This section determines, by PBE calculations in the unnamed plane-wave code, the biaxial strain in the (110) plane for which the density of Cs2RbF3 (I4/mmm) is 4.174 g/cm³, within 0.010 g/cm³. Calculations can be carried out only at the following settings: -1.2, 0, +1.2 and +2.4 %.

At +1.2 %, the first run yields 4.101 g/cm³. At this stage the result was too low. It is known that stretching a crystal usually lowers its density. Accordingly, the search moved to 0 %, where the calculated value was 4.170 g/cm³. This result lies within the tolerance, and the search ended.